# Tuning MoSe2 (R3m) to a target lattice parameter c by way of the share of Se replaced by S

This search looks for the share of Se replaced by S that brings the lattice parameter c of MoSe2 (R3m) to 6.3834 Å, within 0.0200 Å, using LDA in CP2K 2026.2. Calculations are available at 0, 16.7, 66.7, 83.3 and 100 % and at no other settings.

First run at 83.3 % gives 6.2845 Å.

This falls short, and the right direction is not yet known. A second run at 66.7 % gives 6.3806 Å. Target reached within the tolerance after two runs, so no further runs are needed.